# Finding the pressure that gives Rb2Se (antifluorite) its desired mean nearest-neighbour distance

At which pressure does the mean nearest-neighbour distance of Rb2Se (antifluorite) reach 3.420 Å, within 0.010 Å? Calculations with r2SCAN in GPAW are used to answer this question. Within this study, a crystal can be computed at 0, 1, 2 and 4 GPa only.

The first run, at 0 GPa, gives 3.478 Å. It is well established that pressure usually brings the atoms closer together. As the current result was too high, the setting 1 GPa was the sensible next choice, and it returned 3.414 Å. This meets the target within the tolerance, and two runs were needed in all. Between the runs, the value should pass through exactly 3.420 Å at approximately 0.91 GPa.